## The minimum direct gap of crystals that contain aluminium: a targeted search

The question addressed here is which of 12 crystals that contain aluminium has a minimum direct gap of 0.80 eV, within 0.20 eV. The minimum direct gap is calculated with G0W0@PBE in VASP 6.6.1, one candidate at a time. The crystal structures used here had previously been relaxed with PBE. The mean atomic mass of each candidate is already known and is listed below.

<table>
<tr><th>candidate</th><th>structure</th><th>mean atomic mass (u)</th></tr>
<tr><td>AlGa3P4</td><td>P3m1</td><td>45</td></tr>
<tr><td>YAlN2</td><td>P4/mmm</td><td>36</td></tr>
<tr><td>AlIn2SbP2</td><td>I-4m2</td><td>73</td></tr>
<tr><td>LiZr2AlO6</td><td>Pmm2</td><td>31</td></tr>
<tr><td>YAlO3</td><td>cubic perovskite</td><td>33</td></tr>
<tr><td>LaYAl2O6</td><td>Imm2</td><td>38</td></tr>
<tr><td>Al2GaBN4</td><td>Pm</td><td>24</td></tr>
<tr><td>AlAgO2</td><td>R3m</td><td>42</td></tr>
<tr><td>Al3InAs4</td><td>P-4m2</td><td>62</td></tr>
<tr><td>Sc2AlInN4</td><td>P2/m</td><td>36</td></tr>
<tr><td>Al2InN3</td><td>P-3m1</td><td>35</td></tr>
<tr><td>AlGa3P4</td><td>Cm</td><td>45</td></tr>
</table>

Among crystals that contain aluminium, a higher mean atomic mass has mostly gone with a smaller minimum direct gap in earlier results, and the search makes use of this.

The first candidate is Al2GaBN4, whose minimum direct gap comes out as 4.69 eV.

Since the value is too high, a candidate with a higher mean atomic mass follows, namely AlGa3P4 (P3m1) with 45 u. The calculation gives 2.17 eV.

As the value exceeds the target, the next candidate is chosen with a higher mean atomic mass. This is Al3InAs4 (62 u), which yields 1.76 eV.

With the value too high, AlIn2SbP2 is chosen next for its higher mean atomic mass of 73 u. Its result is 0.77 eV.

The result matches the target of 0.80 eV, so this is the crystal that was looked for.